This part searches for a value of the biaxial strain in the (111) plane that brings the strain normal to the plane of C (diamond) to −0.132 %. Results within 0.010 % count as a match. The method is PBE+D4, and the program is CP2K 2026.2. The calculations can only be done at -1.5, -0.75, +0.75 and +1.5 %.

The search begins at −0.75 %. Here the result is 0.068 %.

So far the result is too high. Since a crystal that is stretched in a plane usually gets thinner across it, the next setting should be +1.5 %. The run with +1.5 % gives −0.129 %.

This value is close enough to −0.132 %. No further runs are needed.